### Biaxial strain in the (110) plane required for a target volume per atom in AlNi (CsCl type)

This record addresses the following question: at which biaxial strain in the (110) plane does the volume per atom of AlNi (CsCl type) reach 11.76 Å³, within 0.03 Å³? The answer is determined by calculations with PBE in Quantum ESPRESSO. Calculations are available only at the following settings: -3, -2, -1 and 0 %.

The search begins at 0 %, where the result is 12.11 Å³. As stretching a crystal usually gives it more volume, and the value obtained so far was too high, the search continued with −1 %. The result was 11.95 Å³. A straight line through the last two runs reaches the target at about −2.2 %. The nearest available setting is −2 %, which gives 11.76 Å³. The result is close enough to 11.76 Å³, so no further runs are needed. The search took three runs.